## Finding a crystal with a specified density among crystals that contain chromium

We ask which of 10 crystals that contain chromium has a density of 4.39 g/cm³, within 0.03 g/cm³. We compute the density for one candidate at a time with rigid-ion Morse in LAMMPS 22 Jul 2025.

For guidance, the known mean atomic mass of each candidate appears below.

| candidate | mean atomic mass (u) |
|---|---|
| Cr2NiO4 (spinel) | 32.4 |
| CrAl3O6 (R3) | 22.9 |
| MgCr2O4 (Cmcm) | 27.5 |
| CrFeO3 (R3c) | 31.2 |
| MnCr2O4 (spinel) | 31.8 |
| MgCr4CoO8 (F-43m) | 29.9 |
| MgCr4NiO8 (F-43m) | 29.9 |
| CrFeO3 (R-3) | 31.2 |
| ZnCr2O4 (spinel) | 33.3 |
| CaCr4CoO8 (F-43m) | 31.1 |

Earlier results for crystals that contain chromium show that a higher mean atomic mass mostly goes with a higher density. This trend guides the choice of candidates.

The first candidate is CaCr4CoO8. Its density comes out as 4.52 g/cm³. This exceeds the target. The next candidate has a lower mean atomic mass. We choose MgCr4NiO8, with 29.9 u, which yields 4.72 g/cm³. MgCr4NiO8 departs from the expected trend. Its result lies further from the target. Other factors besides the mean atomic mass must matter. Since the value is above the target, we try MgCr2O4, with a lower mean atomic mass of 27.5 u. This gives 4.78 g/cm³. Contrary to the trend, MgCr2O4 takes us further from the target. This shows that the mean atomic mass does not decide everything. We continue. Since the value is above the target, we try CrAl3O6, with a lower mean atomic mass of 22.9 u. This gives 4.38 g/cm³. The search is complete after four runs, as this crystal meets the target within the tolerance.